The question is which of 8 crystals of space group Fmm2 reaches a minimum direct gap of 3.2 eV, with a tolerance of 0.2 eV. PBEsol calculations in GPAW 26.7.0 test one candidate at a time. Before these calculations, all structures had been relaxed with PBE. Each candidate comes with a known mean atomic mass:

```
candidate    mean atomic mass (u)
ZrSi3O8                     25.29
Mg2Zn2TeSe3                 67.99
Si3CO8                      18.69
Li3PSe2S2                   34.23
AlGaIn2N4                   47.80
Si3SnO8                     27.58
SiSnSe4                     77.11
Al2Ga2PN3                   33.30
```

Earlier results for crystals of space group Fmm2 link mean atomic mass and minimum direct gap: where the mean atomic mass is higher, the minimum direct gap is mostly smaller. This rule guides the search.

The search starts with Li3PSe2S2, which gives 1.8 eV.

Since the value is too low, Si3CO8 follows, with its lower mean atomic mass of 18.69 u. The result is 5.4 eV.

By a straight line through the last two results, the target lies at a mean atomic mass of roughly 28.19 u. Next is Si3SnO8 (27.58 u), with a result of 3.3 eV.

This crystal is the one that was looked for, so the search ends here.